# Searching among crystals that contain selenium for a target minimum direct gap

The task is to find, among 9 crystals that contain selenium, a crystal whose minimum direct gap is 6.0 eV, within 0.2 eV. Each candidate is calculated in turn with GLLB-SC as implemented in GPAW. The geometries were taken from a preceding relaxation with PBEsol.

The table below lists the known mean atomic mass of every candidate.

\begin{tabular}{lr}
\hline
candidate & mean atomic mass (u) \\
\hline
Na2Se (antifluorite) & 41.65 \\
Tl2SnSe3 (P-1) & 127.40 \\
OsSe2 (Pnnm) & 116.06 \\
Zn2Cd2Te2SeS (Amm2) & 90.23 \\
RbAu3Se2 (P-3m1) & 139.05 \\
Rb2Se (antifluorite) & 83.30 \\
Li2Se (antifluorite) & 30.95 \\
K2Se (antifluorite) & 52.39 \\
ZnHgSnSe2S2 (C2) & 86.68 \\
\hline
\end{tabular}

Earlier results for crystals that contain selenium show a tendency for the minimum direct gap to be smaller when the mean atomic mass is higher. This is used to guide the selection. The first candidate is Zn2Cd2Te2SeS, with a minimum direct gap of 1.2 eV. This is too low, so a crystal with a lower mean atomic mass comes next: Li2Se, whose mean atomic mass is 30.95 u. It gives 5.9 eV. This crystal matches the target of 6.0 eV within the tolerance and is the one that was looked for.